# A search over pressure for the wanted volume per atom of Y2GaInO6 (P-6m2)

Here is the question. At which pressure does the volume per atom of Y2GaInO6 (P-6m2) reach 12.52 Å³, within 0.02 Å³? We answer it with LDA calculations in SIESTA 5.4.2. Nothing between the listed points is computed. The available settings are 0, 1.5, 3 and 6 GPa.

The search begins at 0 GPa, which gives 12.95 Å³. Right now we are too high. From physics, pressure lowers the volume per atom. So the next run should use 3 GPa. That run gives 12.73 Å³.

Draw a straight line through the last two runs. It hits the target at about 5.9 GPa. The nearest setting we can use is 6 GPa, and it gives 12.53 Å³. So 6 GPa is our answer. Its value of 12.53 Å³ lies within the tolerance. That took three runs.